Which of these 9 crystals with the half-Heusler structure has a net spin moment per atom of 0.32 μB, within 0.04 μB? We calculate the net spin moment per atom one candidate at a time, using PBE in VASP 6.6.1.

Mean nearest-neighbour distance for each candidate, known from earlier calculations:

| candidate | mean nearest-neighbour distance (Å) |
|---|---|
| MnPtSb | 2.6971 |
| CoNiSi | 2.3216 |
| CoCuPt | 2.4467 |
| AlCoCu | 2.3976 |
| TiVSi | 2.5999 |
| MnNiSb | 2.5587 |
| MnAuSi | 2.5974 |
| ErAlAu | 2.8669 |
| MnPdSb | 2.6923 |

Earlier results for crystals with the half-Heusler structure show that a larger mean nearest-neighbour distance mostly goes with a larger net spin moment per atom. This guides the choice.

1. We start with AlCoCu. Result: 0.20 μB.
2. Too low. We choose MnNiSb, with a larger mean nearest-neighbour distance of 2.5587 Å. It gives 1.33 μB.
3. A straight line through the last two results puts the target at a mean nearest-neighbour distance of about 2.4147 Å. Of those left, CoCuPt comes nearest (2.4467 Å). It gives 0.76 μB.

The search ends here without a match. The expected mean nearest-neighbour distance lies between 2.3976 Å and 2.4467 Å. This follows from the data collected and the rule used to pick candidates. The untried candidates all lie outside this range. AlCoCu came closest, with 0.20 μB.